In this example, the question is which of 11 calcium vacancies has a defect formation energy of 3.8 eV, within 0.3 eV. We calculate the defect formation energy for one candidate at a time, using r2SCAN in the unnamed plane-wave code.

From earlier calculations we already know the outward shift of the neighbours of each candidate. The table lists them.

| candidate | crystal structure | defect | mean outward shift of neighbours (Å) |
|---|---|---|---|
| SrCaF4 | P4/mmm | Ca vacancy, cell of 47 atoms | 0.2 |
| Ca3As2P | P-62m | Ca vacancy (site 2 of 2), cell of 35 atoms | 0.1 |
| Ca2VO3 | C2/m | Ca vacancy, cell of 47 atoms | 0.2 |
| Ca3SiO5 | R3m | Ca vacancy (site 1 of 3), cell of 26 atoms | 0.2 |
| CaCuP | P6_3/mmc | Ca vacancy, cell of 23 atoms | 0.0 |
| Ca2Al3As3 | P4mm | Ca vacancy (next to 8 Al and 4 As), cell of 31 atoms | −0.2 |
| CaNi3O4 | Pm-3n | Ca vacancy, cell of 31 atoms | 0.0 |
| CsCaH3 | R-3m | Ca vacancy, −1% biaxial strain in the (111) plane, cell of 44 atoms | 0.1 |
| CaLaSn | P6_3/mmc | Ca vacancy, cell of 35 atoms | −0.2 |
| CaLa2S4 | I-42d | Ca vacancy, cell of 27 atoms | 0.2 |
| Ca2CuBr2O2 | – | Ca vacancy, sheet, cell of 27 atoms | 0.2 |

For calcium vacancies, earlier results show a common pattern: when the outward shift of the neighbours is larger, the defect formation energy is mostly higher as well. Let's use that to pick candidates. To start, we calculate the Ca vacancy in Ca2CuBr2O2 and obtain 6.6 eV. Because the result is too high, we choose the Ca vacancy in CsCaH3, whose outward shift of the neighbours of 0.1 Å is smaller. Its result is 7.7 eV. The result for the Ca vacancy in CsCaH3 moved away from the target, against the rule of thumb. So outward shift of the neighbours is not all that counts, and the search continues. Because the result is too high, we choose the Ca vacancy in CaCuP, whose outward shift of the neighbours of 0.0 Å is smaller. Its result is 3.7 eV. Here we have found the crystal we wanted, after three runs.